## Tuning ZnO (wurtzite) to a wanted volume per atom by varying the biaxial strain in the (0001) plane

We want the biaxial strain in the (0001) plane at which ZnO (wurtzite) has a volume per atom of 12.56 Å³, give or take 0.02 Å³. The runs below use PBE in VASP 6.6.1. Only the following settings are available for the runs: -0.75, 0, +0.75 and +1.5 %.

A first calculation at 0 % comes out at 12.41 Å³.
At this point the result is too low. The physics helps here: stretching a crystal usually gives it more volume. So +0.75 % is the sensible next step, and it returns 12.51 Å³.
Right direction, not far enough yet. The run at +1.5 % gives 12.60 Å³.
This is a case where the available settings are simply too coarse. The results for the neighbours +0.75 % and +1.5 % bracket 12.56 Å³, but neither is within tolerance. The nearest is +1.5 %, at 12.60 Å³. A straight-line interpolation between the two suggests about +1.17 %.